For AlGa2As3 (P3m1), we seek the biaxial strain in the (10-10) plane giving a density of 4.80 g/cm³, with a tolerance of 0.01 g/cm³, from PET-OMAD-S calculations carried out in UPET. Calculations are available only at -2.4, -1.6, -0.8 and 0 %.

A first run at -2.4 % returns 4.91 g/cm³. It is known that stretching a crystal usually lowers its density. As the result was too high, the search moved to -1.6 % and obtained 4.85 g/cm³. From the last two runs, a linear estimate puts the target at about -0.93 %. The closest available setting is -0.8 %, which gives 4.80 g/cm³. This result lies within the tolerance, which ends the search after three runs.